## Pressure as a means to set the volume per atom of CaInH2N (P-6m2)

The question is at which pressure the volume per atom of CaInH2N (P-6m2) reaches 18.92 Å³, within 0.10 Å³. Calculations with rev-vdW-DF2 in Quantum ESPRESSO answer it. The calculations cover only the settings 0, 1, 2 and 3 GPa.

At 0 GPa, the first run gives 20.32 Å³. The next run uses 1 GPa and gives 18.85 Å³. This choice follows from the last result, which was too high, and from the fact that pressure lowers the volume per atom. With this, the target is reached. Two runs were needed in total. Interpolating between the runs gives about 0.95 GPa for exactly 18.92 Å³.